Finding the biaxial strain in the (001) plane that gives KIn2SbC (P4mm) a target mean nearest-neighbour distance

Using PBE in CP2K, I searched for the biaxial strain in the (001) plane that gives KIn2SbC (P4mm) a mean nearest-neighbour distance of 2.665 Å, within 0.003 Å. I could only run the calculations at -1.5, 0, +1.5 and +3 %.

I start at 0 %, which gives 2.626 Å.

The value so far is too low. Since stretching a crystal usually moves its atoms apart, I moved to +3 %, which gave 2.666 Å.

This is within the tolerance, so I stopped after two runs.

By interpolation between the runs, the value would be exactly 2.665 Å at about +2.93 %.